Reaching a target density in BN (wurtzite) by adjusting the biaxial strain in the (0001) plane

Which biaxial strain in the (0001) plane gives BN (wurtzite) a density of 3.554 g/cm³, within 0.008 g/cm³? Calculations with PBE, carried out in Quantum ESPRESSO, settle this. Runs can be carried out at -2.25, -1.5, -0.75 and 0 %, and at no other setting.

Starting at −0.75 %, the calculation returns 3.502 g/cm³. So far the value is too low. The relevant fact is that stretching a crystal usually lowers its density. Accordingly, −1.5 % is tried next. Its result is 3.553 g/cm³. This meets the target of 3.554 g/cm³ within the tolerance. Two runs were needed in total.